# Crystals of three elements with a given estimated Vickers hardness

The estimated Vickers hardness of 9 crystals of three elements is calculated one by one with PET-OMat-S+D3(BJ) in UPET until one comes to 4.5 GPa within 0.4 GPa. Earlier calculations give the volume per atom of each candidate, listed below.

| candidate | structure | volume per atom (Å³) |
|---|---|---|
| AlIn4As5 | I-4m2 | 27.3 |
| Ga2InAs3 | P6_3mc | 24.8 |
| Ga2InSb3 | P6_3mc | 30.9 |
| B2SbAs | P3m1 | 15.8 |
| Ga2InP3 | P6_3mc | 22.0 |
| In7Sb3As4 | R3m | 31.3 |
| Si3Ge3N8 | R3 | 10.5 |
| Ga3In2P5 | R3m | 22.3 |
| Ga3AsP2 | Imm2 | 21.0 |

In earlier results for crystals of three elements, those whose volume per atom is larger mostly have a lower estimated Vickers hardness. The selection follows this rule, restricted to crystals of three elements.

The search begins with B2SbAs, whose estimated Vickers hardness comes out at 14.6 GPa. The result exceeds the target. Next is AlIn4As5, whose volume per atom is larger at 27.3 Å³, and it gives 4.1 GPa. This matches the target of 4.5 GPa within the tolerance, so the crystal is the one looked for.